**Identifying a crystal with the required minimum direct gap from among crystals that contain sulfur**

This memo sets out a search among 14 crystals that contain sulfur for a minimum direct gap of 0.747 eV within 0.090 eV, calculating one candidate at a time with PBEsol in GPAW 26.7.0. For guidance, the mean atomic mass of each candidate, already known, is tabulated below.

```
candidate           mean atomic mass (u)
LiSbS2 (P-3m1)                     48.21
Zn6TeS5 (P3m1)                     56.68
Cd4TeS3 (Cm)                       84.18
NaInS2 (I-42d)                     50.48
Mg2ZnSe2S (Cmc2_1)                 50.67
BiS2 (C2/m)                        91.03
MgZn4Hg3S8 (Pm)                    71.50
Mg4TeSeS2 (P3m1)                   45.99
CdSO4 (I-4)                        34.74
SiS2 (P3_121)                      30.74
ZrSnS4 (I-4)                       56.36
CdZnS2 (R3m)                       60.48
Zn2Hg2SeS3 (P3m1)                  88.39
LiPt2S3 (R-3m)                     82.21
```

Among crystals that contain sulfur, a higher mean atomic mass has generally gone with a smaller minimum direct gap in earlier results, and the search is steered accordingly.

1. We began with Zn2Hg2SeS3, which gives 0.228 eV.
2. This is below the target, so a crystal with a lower mean atomic mass was chosen next: LiPt2S3, whose mean atomic mass is 82.21 u. It gives 0.786 eV.

The result lies within tolerance of the target of 0.747 eV, so the search closes with this crystal.